# Searching crystals of space group C2 for a wanted mean nearest-neighbour distance

Using CP2K with PBE, we calculate the mean nearest-neighbour distance of 14 crystals of space group C2 one at a time until one comes within 0.030 Å of 1.874 Å. Each candidate's mean atomic mass is known in advance, as the following table shows.

| candidate | mean atomic mass (u) |
|---|---|
| Ti3Sn3S2O2 | 60 |
| ScGaN2 | 36 |
| Ti3Pb3S2O2 | 86 |
| Ge6Te3Se2S | 84 |
| TaSi5Ge6 | 63 |
| SnC3O8 | 24 |
| Si5Ge6Sn | 58 |
| V2ZnCdO7 | 36 |
| Ti3Ge3S2O2 | 46 |
| Ti3Si3S2O2 | 32 |
| SiGeSn2O8 | 39 |
| AlGa2In4As7 | 82 |
| Ti2AlSi2Ge | 42 |
| NaLiTaNbO6 | 40 |

Looking at earlier results for crystals of space group C2, a higher mean atomic mass usually comes with a larger mean nearest-neighbour distance. The search makes use of this.

The search opens with Ge6Te3Se2S, and its mean nearest-neighbour distance is 2.673 Å.

That is too high, so we turn to a crystal with a lower mean atomic mass: SiGeSn2O8, whose mean atomic mass is 39 u. It gives 1.755 Å.

A linear estimate through the two most recent results gives a mean atomic mass of about 45 u. Of the candidates still available, Ti3Ge3S2O2 lies nearest at 46 u, and its result is 2.170 Å.

The last result is too high, which points to a crystal with a lower mean atomic mass. For NaLiTaNbO6, with 40 u, we get 2.003 Å.

Taken together, the results and the rule behind the search suggest that the wanted crystal has a mean atomic mass somewhere between 39 u and 40 u. Among the candidates not yet tried, there is none in that range, and so the search closes without a match. Of everything computed, SiGeSn2O8's 1.755 Å came nearest.